Exercise: search 10 crystals of space group P6/mmm for a volume per atom of 13.3 Å³. The tolerance is 0.7 Å³. We calculate one candidate at a time with PBE in VASP.

We already have the mean atomic mass for each crystal. It is shown in the table.

```
candidate  mean atomic mass (u)
K3Zr2S                       55
NbB2                         38
Y2Ir                        123
Sr2TiC2                      49
Li3B2                         8
CaHf4                       151
Sn2As3                       92
Pt2SnSe3                    124
Ge2BiP3                      75
ScGa2N3                      38
```

Earlier results for crystals of space group P6/mmm show a trend. Those with a higher mean atomic mass mostly have a larger volume per atom. We use this to guide the choice.

1. The search begins with Sn2As3, which gives 28.7 Å³.
2. The result exceeds the target. The next candidate should have a lower mean atomic mass. We take Li3B2, whose mean atomic mass is 8 u, and obtain 13.5 Å³.

This lies within the tolerance. The search therefore stops at this crystal.